TaP (I4_1md): adjusting biaxial strain in the (100) plane to reach a prescribed in-plane stress

This search seeks the biaxial strain in the (100) plane for which TaP (I4_1md) has an in-plane stress of -8.00 GPa, with a tolerance of 1.00 GPa. Each run is an r2SCAN calculation performed in VASP 6.6.1. Within this study, a crystal can be evaluated at -3, -1.5, +1.5 and +3 % only.

Starting at +1.5 %, one obtains 5.13 GPa. So far the value is too high. It is known that more stretching needs more tensile stress. The search therefore moves to -1.5 %, and the result is -5.35 GPa. Although the change was in the right direction, the target was not reached. Continuing to -3 % yields -10.99 GPa. Although -8.00 GPa lies between the results for -3 % and -1.5 %, which are adjacent among the available settings, neither result falls within the tolerance. Of the two, -1.5 % comes closest, with -5.35 GPa. Interpolating linearly gives an estimate of about -2.2 %.